We want to find the biaxial strain in the (0001) plane at which AlInAsP (R3m) has a strain normal to the plane of -0.621 %, give or take 0.100 %. To get there, we run PET-OMAD-S+D3(BJ) in UPET. We can only run it at -2, -1, +1 and +2 %, so those are the settings to pick from.

We start at -1 % and get 0.621 %.
So far the result is too high. The physics helps here: a crystal that is stretched in a plane usually gets thinner across it. Following that, we pick +2 %, which comes out at -1.269 %.
A straight line through the last two runs hits the target at about +1.0 %. The nearest setting we can use is +1 %, which gives -0.653 %.
This is close enough to -0.621 %, within the tolerance, so the search is done after three runs.